## Worked exercise: finding the biaxial strain in the (001) plane that gives Y4Ti2MnCuO12 (P-1) a chosen mean nearest-neighbour distance

Exercise: find the biaxial strain in the (001) plane for which the mean nearest-neighbour distance of Y4Ti2MnCuO12 (P-1) equals 2.002 Å to within 0.001 Å. We use PBE, as implemented in VASP 6.6.1. Only the settings -4.5, -3, -1.5 and 0 % are available for the calculations.

Step 1: run at 0 %. The value is 2.020 Å.

We have a value that is too high. It is known that stretching a crystal usually moves its atoms apart. That points the search toward −3 %. With −3 % we obtain 2.002 Å. The tolerance is met. The search took two runs.